The task: find, among 16 crystals of space group P-6m2, one with a volume per atom of 32.72 Å³, to within 1.00 Å³. Each candidate is calculated separately with PBE in VASP 6.6.1. We already have the mean atomic mass for all candidates. They are listed here.

```
candidate	mean atomic mass (u)
Fe2Co3	58
Fe5Pt	79
ScTeI4	113
Ta2PbO3	103
InSe	97
NaLi2	12
Ga2SnSe3	83
Cu5Mo	69
Al4B3Sb	33
Sc2GeTe2	84
ZnInO	65
Mg2O5	18
Hf5F	152
WSi2C3	46
Al4Cu	34
Al3H	20
```

For crystals of space group P-6m2, a higher mean atomic mass mostly means a larger volume per atom. We use this to choose the next candidate. For Sc2GeTe2, the first candidate, the volume per atom is 38.39 Å³. The result is above the target. Next: a crystal with a lower mean atomic mass, namely Cu5Mo (69 u). Result: 12.89 Å³. Since the result is too low, we choose a crystal with a higher mean atomic mass. This is Ga2SnSe3, at 83 u. Its result is 32.86 Å³. This is the crystal we wanted. It took three runs.